# Finding the strain along [110] under uniaxial stress that gives Cu2HgSiTe4 (I-42m) its target volume per atom

We want the strain along [110] under uniaxial stress at which the volume per atom of Cu2HgSiTe4 (I-42m) comes to 28.944 Å³, give or take 0.009 Å³. Calculations with PBE in Quantum ESPRESSO should tell us. Keep in mind that the calculations can only be done at -0.75, 0, +0.75 and +1.5 %.

The first run, at 0 %, gives 29.009 Å³.

So far the result is too high. We know that stretching a crystal usually gives it more volume, so that points to -0.75 % as the next setting. It gives 28.946 Å³. Good enough: it is inside the tolerance band around 28.944 Å³, so no further runs are needed.